We wish to know the biaxial strain in the (001) plane at which the density of GeSnO4 (P2/c) comes to 6.632 g/cm³, give or take 0.020 g/cm³. Calculations with rigid-ion Morse, carried out in LAMMPS 22 Jul 2025, will settle the question. Runs are available at -2, -1, 0, +1 and +2 % only, so the answer must be sought among these settings.

We begin at 0 % and obtain 6.715 g/cm³. Our value is too high at this stage. Since stretching a crystal usually lowers its density, the next setting to try is +2 %, and it gives 6.548 g/cm³. A straight line through the last two runs reaches the target at about +1.0 %. The nearest available setting is +1 %, which gives 6.631 g/cm³. The value is now close enough to 6.632 g/cm³, and no further runs are needed.